Which of the crystals that contain lithium reaches a target transverse speed of sound

Candidates from a set of 12 crystals that contain lithium are calculated one at a time with PET-MAD-S 1.6 in UPET, until one shows a transverse speed of sound of 1.83 km/s within 0.10 km/s.

The following table gives the mean atomic mass of each candidate, available before the search.

```
candidate          mean atomic mass (u)
LiGa2 (fluorite)                   48.8
LiF (rock salt)                    13.0
LiGaSe2 (I-42d)                    58.7
LiBC5 (Amm2)                       11.1
LiAgF2 (Cm)                        38.2
LiYS2 (R-3m)                       40.0
Li2SbPO6 (R-3)                     26.3
Na2LiSc3S6 (P2/m)                  31.7
Li3In (Fm-3m)                      33.9
LiIn2Ir (Heusler)                 107.2
LiAgCl2 (Pmmn)                     46.4
Li2AlRu (F-43m)                    35.5
```

Among crystals that contain lithium, a higher mean atomic mass mostly goes with a lower transverse speed of sound in earlier results. We use this trend to choose the next candidate.

A first calculation for Li2AlRu gives 2.95 km/s.

Being above the target, this points to a crystal with a higher mean atomic mass, and LiGa2, at 48.8 u, yields 1.42 km/s.

A linear estimate from the last two points suggests a mean atomic mass near 45.2 u. The closest remaining candidate is LiAgCl2, at 46.4 u, giving 1.89 km/s.

The result identifies this crystal as the one sought.